# Setting the band gap of W3TeSe5 (single layer) by share of Se replaced by S

Target: a band gap of 1.759 eV for W3TeSe5 (single layer), within 0.010 eV. Setting: share of Se replaced by S. Method: PBEsol in GPAW 26.7.0. The available settings are limited to 0, 40, 60, 80 and 100 %.

First up is 40 %, giving 1.665 eV.

Since the result is below the target and one run cannot show the way, the next run is at 0 %. It comes out at 1.585 eV.

A linear estimate from the last two runs points to about 87 %. The closest setting we can use is 80 %, and it gives 1.756 eV.

That is within tolerance of the target, so the search stops here after three runs.